At what biaxial strain in the (001) plane does In5As4P (I-4) reach a volume per atom of 28.557 Å³, to within 0.050 Å³? I run SevenNet-0 calculations in SevenNet 0.13.0 to answer that. Keep in mind that the setup allows -2, -1, 0, +1 and +2 % and nothing else.

The first run, at 0 %, gives 28.846 Å³. So far the value comes out too high. I choose -1 % next because stretching a crystal usually gives it more volume, and it gives 28.573 Å³. The run at -1 % gives 28.573 Å³, close enough to 28.557 Å³. I need two runs to get there.